Exercise: at which biaxial strain in the (10-10) plane does the volume per atom of SiGe3O8 (R-3) reach 8.079 Å³, within 0.020 Å³? We answer this with calculations using r2SCAN in GPAW. The allowed settings are -3, -2, -1 and 0 %. We cannot run a calculation at any other setting.

At 0 %, the first calculation gives 8.302 Å³. The value so far is too high. We know that stretching a crystal usually gives it more volume. So the next setting is -2 %, on the side this points to. It gives 8.079 Å³. The target of 8.079 Å³ is reached within the tolerance. The search ends after two runs.